Target: a lattice parameter a of 7.114 Å (tolerance 0.020 Å) for Al2SbAs (R3m), adjusted through the share of Sb replaced by P. Method: PBEsol, VASP. The computed settings are restricted to 0, 33.3, 66.7 and 100 %.

At 100 %, the first calculation yields 6.826 Å.

An end setting was used first and its value is too low. Only one side is left to search, and 33.3 % comes next, with 7.105 Å. This is within the tolerance, and the search ends after two runs.